## Choice of pressure for a target mean nearest-neighbour distance in Ba2TaSbO6 (Fm-3m)

The pressure at which the mean nearest-neighbour distance of Ba2TaSbO6 (Fm-3m) equals 2.1855 Å, to within 0.0020 Å, is found by calculations in GPAW with LDA. The calculations are restricted to the settings 0, 2.5, 5 and 10 GPa.

At 0 GPa, the first run yields 2.1958 Å. With the value too high, the next setting is chosen on the side indicated by physics: pressure usually brings the atoms closer together. This gives 5 GPa, with the result 2.1774 Å. The linear estimate from the last two runs is about 2.8 GPa. The next run is at the nearest setting, 2.5 GPa, and gives 2.1863 Å. The deviation from the target 2.1855 Å is within the tolerance. The search ends here.